The biaxial strain in the (0001) plane is varied until the in-plane stress of SiGe2Sn (P3m1), calculated with GFN1-xTB in tblite 0.8.0, lies within 0.20 GPa of -1.32 GPa. The choice is limited to -2, -1, +1 and +2 %, since runs are possible only there.

The first run, at +2 %, gives 2.30 GPa. The value so far is too high. Since more stretching needs more tensile stress, the next setting is +1 %, which gives 1.19 GPa. A straight line through the last two runs reaches the target at about -1.3 %. The nearest available setting, -1 %, gives -1.29 GPa. This is within the tolerance, so the search ends after three runs.

The complete set of runs, in chronological order, is given in the table.

\begin{tabular}{lr}
\hline
strain (\%) & in-plane stress (GPa) \\
\hline
2 & 2.30 \\
1 & 1.19 \\
-1 & -1.29 \\
\hline
\end{tabular}